The aim is to determine at which strain along [0001] under uniaxial stress the maximum zone-centre phonon frequency without LO shift of Zn2TeSe (R3m) reaches 205 cm⁻¹, within 1 cm⁻¹. This is addressed with calculations at the PBEsol level in VASP. Calculations are available only at -2, -1, 0, +1 and +2 %.

At 0 %, the starting point, the calculation gives 212 cm⁻¹. The value is higher than the target. To establish which way to proceed, a second calculation is performed at +1 %, which yields 208 cm⁻¹. On a linear estimate from the last two points, the target would be met at about +1.8 %. A run at +2 %, the nearest setting available, gives 205 cm⁻¹. This is within the tolerance of the target, and the search ends here.

A complete list of the runs, in the order in which they were made, is given in the table below.

```json
[
  {"strain (%)": 0, "max. phonon at Γ, no LO shift (cm⁻¹)": 212},
  {"strain (%)": 1, "max. phonon at Γ, no LO shift (cm⁻¹)": 208},
  {"strain (%)": 2, "max. phonon at Γ, no LO shift (cm⁻¹)": 205}
]
```